# Which strain along [1-100] under uniaxial stress gives the wanted density for WS2 (R3m)

The density of WS2 (R3m) should come to 7.714 g/cm³, within 0.007 g/cm³. I searched for the strain along [1-100] under uniaxial stress that does this, using HSE06+D3 in VASP 6.6.1. The calculations can only be done at -2.4, -1.6, -0.8 and 0 %, so those are the values to pick from.

At 0 %, the result was 7.623 g/cm³.
The value is too low. From physics, stretching a crystal usually lowers its density. So the next run uses -0.8 %. The result is 7.658 g/cm³.
Drawing a straight line through the last two points gives about -2.08 %. The closest I could run was -2.4 %, which gave 7.732 g/cm³.
The runs at -2.4 % and -0.8 % bracket the target. Next was -1.6 %, in between. That gave 7.695 g/cm³.
Neither -2.4 % nor -1.6 % is within the tolerance, though 7.714 g/cm³ lies between their results. They are neighbours, so nothing is left to try. The nearer one is -2.4 %, at 7.732 g/cm³. A linear estimate gives about -2.01 %.